The goal is a formation energy of -1.16 eV/atom, within 0.06 eV/atom, among 10 crystals that contain molybdenum. Each candidate is calculated in turn, using PBEsol in Quantum ESPRESSO 7.5.

Earlier calculations give the mean nearest-neighbour distance of each candidate, listed below.

```json
[
  {"candidate": "ZrMoP2", "structure": "P-6m2", "mean nearest-neighbour distance (Å)": 2.50},
  {"candidate": "PtMo", "structure": "Pmma", "mean nearest-neighbour distance (Å)": 2.72},
  {"candidate": "VMoSi3Ge", "structure": "Amm2", "mean nearest-neighbour distance (Å)": 2.59},
  {"candidate": "NiMo2", "structure": "I4/mcm", "mean nearest-neighbour distance (Å)": 2.48},
  {"candidate": "Zr5MoN6", "structure": "P-6m2", "mean nearest-neighbour distance (Å)": 2.24},
  {"candidate": "WMoO4", "structure": "P2_1/c", "mean nearest-neighbour distance (Å)": 1.96},
  {"candidate": "TiMo2Si6", "structure": "C222", "mean nearest-neighbour distance (Å)": 2.51},
  {"candidate": "ZrHfMo4N6", "structure": "C2/m", "mean nearest-neighbour distance (Å)": 2.12},
  {"candidate": "ZrMoN2", "structure": "R-3m", "mean nearest-neighbour distance (Å)": 2.20},
  {"candidate": "CoMoGe2", "structure": "P2_1", "mean nearest-neighbour distance (Å)": 2.41}
]
```

Among crystals that contain molybdenum, a larger mean nearest-neighbour distance has mostly gone with a higher formation energy in earlier results, and the search uses this as a guide.

First up is NiMo2: 0.06 eV/atom.

Above target, so we choose a smaller mean nearest-neighbour distance. WMoO4 (1.96 Å) gives -1.99 eV/atom.

A straight line through the last two results puts the target at a mean nearest-neighbour distance of about 2.17 Å. Of the candidates left, ZrMoN2 comes nearest with 2.20 Å, and it gives -1.14 eV/atom.

This crystal is the one sought, so the search ends after three runs.